This section describes how I searched for the biaxial strain in the (110) plane at which the mean nearest-neighbour distance of ZrN (rock salt) equals 2.2812 Å within 0.0010 Å, with calculations at the PBEsol level in the unnamed code. Only 0, +1.5, +3 and +4.5 % can be used as settings.

A first run at 0 % results in 2.2761 Å. At this point the result was too low. It is known that stretching a crystal usually moves its atoms apart, so the next run used +1.5 % and gave 2.2817 Å. This is within the tolerance of the target, so I stopped the search here.